I tried to determine the pressure at which K2AgSbBr6 (Fm-3m) reaches a band gap of 0.89 eV, allowing a deviation of 0.02 eV. All runs were done with r2SCAN in VASP. I could only run the calculations at 0, 1, 2, 3 and 4 GPa.

I started at 0 GPa and got 1.05 eV. The starting setting was already at the limit of the range, and the value was too high, so only one direction was left to search. The run with 2 GPa gave 0.89 eV. That is close enough to the target of 0.89 eV, and the search ended after two runs.